**Crystals of space group P4mm that contain oxygen with a chosen effective electron mass**

Using VASP 6.6.1 with PBE, the effective electron mass is calculated for one of 13 crystals of space group P4mm that contain oxygen after another, until one comes within 0.010 mₑ of 0.466 mₑ.

Earlier calculations already give the minimum direct gap for every candidate, as listed here.

```
candidate      minimum direct gap (eV)
SrSn2PbO6                        1.694
KTaBi2O6                         1.801
BaCaSn2O6                        0.961
Mg2HfTiO6                        3.178
Sr2ZrPbO6                        1.079
WTeO6                            0.947
RbTaO3                           2.845
KScTaBiO6                        2.084
NaNbSb2O6                        1.271
NaNbBi2O6                        1.832
Sr2ZrHfO6                        3.776
KLaTaBiO6                        1.703
Ba4ZrHf3S2O10                    2.306
```

Among crystals of space group P4mm that contain oxygen, a larger minimum direct gap has mostly gone with a larger effective electron mass in earlier results. That is a useful guide for picking the next candidate.

The first crystal calculated is NaNbSb2O6. Its effective electron mass is 0.570 mₑ. That is above the target. Next comes BaCaSn2O6, with a smaller minimum direct gap of 0.961 eV, and it gives 0.168 mₑ. A straight line through the last two results puts the target at a minimum direct gap of about 1.191 eV. Of the candidates left, Sr2ZrPbO6 comes nearest, at 1.079 eV, and gives 0.233 mₑ. Here the search comes to an end. Going by the rule that guided it and the results in hand, the crystal being sought would have a minimum direct gap between 1.079 eV and 1.271 eV. None of the candidates still untried falls there. For reference, the closest result was 0.570 mₑ, obtained for NaNbSb2O6.